In this exercise, the biaxial strain in its plane is varied until the band gap of HfSeS (single layer) equals 0.78 eV within 0.02 eV. The values are calculated with PBEsol using VASP 6.6.1. Calculations are available only at the following settings: 0, +0.8, +1.6 and +2.4 %.

Starting at 0 %, we obtain 0.49 eV. The first run was placed at one end of the range of settings, and its result came out too low. Only settings on one side are left to try, so the search moves to +1.6 %, which gives 0.69 eV. A straight line through the last two runs reaches the target at about +2.32 %. The nearest available setting is +2.4 %, which gives 0.79 eV. This lies within the tolerance of the target, and the search ends here after three runs.